Calculations with PBEsol in VASP are used to find at which biaxial strain in the (001) plane the minimum direct gap of LiMg14BiO16 (P4/mmm) comes to 2.37 eV, within 0.01 eV. Runs are possible only at -2, -1, 0, +1 and +2 %.

The search begins at 0 %, which gives 2.40 eV. This is too high. One run does not show which way to go, so a second run is made at -2 %. It gives 2.32 eV. Drawing a straight line through the last two results gives about -0.7 %. At -1 %, the nearest setting, the result is 2.37 eV. This value is within the tolerance of the target. The search took three runs in total.

Runs, in the order they were made:

\begin{tabular}{lr}
\hline
strain (\%) & minimum direct gap (eV) \\
\hline
0 & 2.40 \\
-2 & 2.32 \\
-1 & 2.37 \\
\hline
\end{tabular}